This search looks for the pressure that brings the Fermi velocity of YS (rock salt) to 9.406 ×10⁵ m/s, with a tolerance of 0.020 ×10⁵ m/s, using PBEsol calculations run in VASP. We were able to run the calculations at 0, 1.5, 3, 4.5 and 6 GPa, and at no other settings.

A first calculation at 0 GPa gives a value of 9.024 ×10⁵ m/s.

Since the value from the first run is too low and that run already used the end of the range, every remaining candidate lies on one side. The next candidate, 3 GPa, gives 9.277 ×10⁵ m/s.

Drawing a straight line through the two most recent points gives roughly 4.5 GPa for the target. The closest setting we can use is 4.5 GPa, and it yields 9.395 ×10⁵ m/s.

This lies within the tolerance, which completes the search.

The table below lists all runs described above, in the order in which they were made.

| pressure (GPa) | mean Fermi velocity (×10⁵ m/s) |
|---|---|
| 0 | 9.024 |
| 3 | 9.277 |
| 4.5 | 9.395 |